# Locating the strain along [11-20] under uniaxial stress that yields a desired uniaxial stress for Te (P3_221)

For Te (P3_221), we vary the strain along [11-20] under uniaxial stress until the uniaxial stress matches -0.667 GPa to within 0.060 GPa, calculated with WC in SIESTA. Calculations are available only at -1.6, -0.8, +0.8 and +1.6 %.

The search begins at -0.8 %, with a result of -0.378 GPa. The value obtained so far is too high. It is known that more stretching needs more tensile stress, so the search moves to -1.6 % and obtains -0.694 GPa. No further adjustment is required, as this result meets the tolerance.